We seek the share of O replaced by F at which the lattice parameter b of TiSiO4 (Cmmm) equals 6.2993 Å to within 0.0200 Å. The calculations use AM05 as implemented in VASP. Runs are limited to 0, 6.25, 12.5 and 25 %, and no intermediate settings are available.

We begin at 12.5 %, which gives 6.4709 Å. The value exceeds the target. Since one run alone does not indicate the direction, we try 25 % next and obtain 6.6456 Å. A linear estimate from the last two results places the target near 0.2 %. We therefore run at 0 %, the closest available setting, and obtain 6.3059 Å. The result is within the tolerance of the target value, so no further runs are needed.

For reference, every run discussed so far is summarised below, in the order in which it was made.

| share replaced (%) | b (Å) |
|---|---|
| 12.5 | 6.4709 |
| 25 | 6.6456 |
| 0 | 6.3059 |